This section looks for the biaxial strain in the (0001) plane at which the in-plane stress of Ga5InN6 (P3m1) comes to 2.13 GPa (to within 0.40 GPa). The calculations use PET-MAD-S 1.6 in UPET 0.3.1. Calculations can be run only at the following settings: -1, -0.5, +0.5 and +1 %.

The search starts at +1 %. The result there is 3.74 GPa. So far the result is too high. Given that more stretching needs more tensile stress, the setting on the side indicated is −0.5 %, and it yields −1.93 GPa. Drawing a straight line through the last two results, we expect the target at about +0.57 %. The nearest setting we can use is +0.5 %. It gives 1.92 GPa. That is close enough to the target to count, and the search ends here.